Which biaxial strain in the (001) plane gives NiMo (P4/mmm) the wanted maximum zone-centre phonon frequency without LO shift

The target is a maximum zone-centre phonon frequency without LO shift of 243.8 cm⁻¹ for NiMo (P4/mmm), with a tolerance of 1.0 cm⁻¹. The setting varied is biaxial strain in the (001) plane. Each run is an r2SCAN calculation in VASP 6.6.1. The settings that can be computed are -0.8, 0, +0.8 and +1.6 %.

Starting at +1.6 % gives a value of 228.9 cm⁻¹.

The search began at the end of the range. That first value was too low. So the remaining settings all lie on one side. Next comes 0 %, which gives 243.6 cm⁻¹.

The search ends here, after two runs. The result is within the tolerance.